**What pressure brings KNi2PBr (I4mm) to the wanted lattice parameter c**

Problem: find the pressure for which the lattice parameter c of KNi2PBr (I4mm) is 14.949 Å, within 0.030 Å. Method: calculations with PBE, carried out in VASP. Calculations can only be carried out at the following settings: 0, 1, 2, 3 and 4 GPa.

The first run, at 0 GPa, gives 15.110 Å. The value so far is too high. Since pressure usually shortens the lattice parameters, the next setting to try is 1 GPa, which gives 14.932 Å.

That result is close enough to 14.949 Å, and the search stops after two runs. An interpolation between the runs places exactly 14.949 Å at about 0.90 GPa.